Which pressure gives TaSbO5 (I4mm) a change in volume per atom of -4.8 %, within 0.2 %? Calculations with PBE in VASP will tell us. Our options for the calculation are 1.5, 3, 4.5 and 6 GPa. Any answer has to be one of these.

Starting with 1.5 GPa, the result is -1.3 %. Look at where we started: an end of the range, and the value was already too high. Only one direction is left, so we go to 4.5 GPa, which gives -3.6 %. A linear estimate from the last two runs points to about 6.1 GPa. Taking the nearest available setting, 6 GPa, we get -4.8 %. Here the result is inside the tolerance, and the search is done after three runs.

All the runs just described are collected below, in the order they were carried out.

```
pressure (GPa)  change in volume (%)
1.5                             -1.3
4.5                             -3.6
6                               -4.8
```